At which biaxial strain in the (001) plane does the mean nearest-neighbour distance of Al4Cu15 (P4/mmm) come to 2.5211 Å, within 0.0008 Å? Calculations with EAM in LAMMPS give the answer. Calculations are available only at the following settings: 0, +1.5, +3 and +4.5 %.

A first calculation at 0 % yields 2.5306 Å.

The first run was made at an extreme setting, and the result was above the target. Only one side of the range is left to try. With +3 % the value is 2.5210 Å. The result lies within the tolerance, and no further runs are needed.